Below, 10 crystals of the Cu3Au type are examined one at a time until one has a transverse speed of sound within 0.050 km/s of 1.934 km/s. Each transverse speed of sound is calculated with r2SCAN in VASP 6.6.1. We already have the mean nearest-neighbour distance of every candidate from earlier calculations. These values are:

| candidate | mean nearest-neighbour distance (Å) |
|---|---|
| TaHg3 | 3.044 |
| YNi3 | 2.707 |
| CaSn3 | 3.353 |
| NbCd3 | 3.026 |
| ScIn3 | 3.180 |
| Ni3Sb | 2.612 |
| Al3Cu | 2.747 |
| CaIn3 | 3.316 |
| Pt3Ru | 2.760 |
| ZrIr3 | 2.800 |

Among crystals of the Cu3Au type, a larger mean nearest-neighbour distance has mostly gone with a lower transverse speed of sound in earlier results. We use this to pick the next candidate.

We start with ZrIr3. Its transverse speed of sound is 3.034 km/s. Since the result exceeds the target, the next choice is CaSn3, whose mean nearest-neighbour distance of 3.353 Å is larger. It yields 1.947 km/s. That matches the target of 1.934 km/s, so this crystal is the one sought.